Goal: a volume per atom of 26.8 Å³, within 1.0 Å³, among 15 crystals that contain lead. One candidate per run, calculated with AM05 in SIESTA. Each candidate is listed with its known mean atomic mass:

```
candidate	structure	mean atomic mass (u)
SiGe2Pb	P-4m2	95
ZnCdPbSe3	P3m1	104
Mg4GePb	P4/mmm	63
CsPbI3	Cmcm	144
PbF2	Pnma	82
CaTi2PbO6	P4/mmm	44
Ca3PbO	Pm-3m	69
ZrTiPb2O6	P4/mmm	65
MgPbSeS	R3m	86
SiGe2PbO8	P3m1	42
CsPbIF2	P4/mmm	101
Pb2SeS	P-4m2	131
BaPbPI	Pmm2	126
NbPb2BiO6	Amm2	81
Ba3Pb2O7	I4/mmm	78
```

Among crystals that contain lead, earlier results show that a higher mean atomic mass mostly goes with a larger volume per atom. This guides the choice of candidates.

First, ZrTiPb2O6 is calculated. Its volume per atom is 13.3 Å³.

This is too low, so the next candidate has a higher mean atomic mass: CsPbIF2, with 101 u. It gives 32.5 Å³.

Linear estimate: mean atomic mass of about 90 u. Nearest remaining candidate: MgPbSeS (86 u), giving 23.5 Å³.

The linear estimate from the last two results is a mean atomic mass of about 92 u. The closest candidate left is SiGe2Pb, at 95 u, which gives 26.5 Å³.

This crystal is the one sought, and the search ends.